## Looking among crystals that contain gallium for one with a given band gap

Here the task is to pick, out of 12 crystals that contain gallium, one whose band gap is 0.84 eV, within 0.09 eV. Each candidate is run separately with LDA in CP2K. All calculations start from structures already relaxed with PBEsol.

Already known for every crystal is the mean atomic mass, given in the table below.

| candidate | mean atomic mass (u) |
|---|---|
| Ga2Ag2SeS3 (C2) | 66.3 |
| ScGa4BN6 (P3m1) | 34.9 |
| GaAlP2 (Pmc2_1) | 39.7 |
| Sc3Ga2N5 (R-3m) | 34.4 |
| GaCuO2 (P6_3/mmc) | 41.3 |
| Al2Ga2AsP3 (Pm) | 45.2 |
| GaAlAs2 (Pmc2_1) | 61.6 |
| AlGa2InO6 (Cm) | 37.7 |
| Cr3GaN (Pm-3m) | 47.9 |
| Ga3In2N5 (R3m) | 50.9 |
| AlGa2SbAs2 (P3m1) | 73.0 |
| Zn2AlGa2InO8 (Pm) | 38.6 |

To pick the next candidate, it helps that earlier results for crystals that contain gallium show the band gap mostly falling as the mean atomic mass rises: a higher mean atomic mass tends to mean a smaller band gap.

1. For AlGa2InO6, the first candidate, the calculation gives 2.20 eV.
2. To bring the value down, GaAlAs2 is next, as its mean atomic mass is higher (61.6 u). The result is 0.89 eV.

Close enough: this is the crystal that was wanted.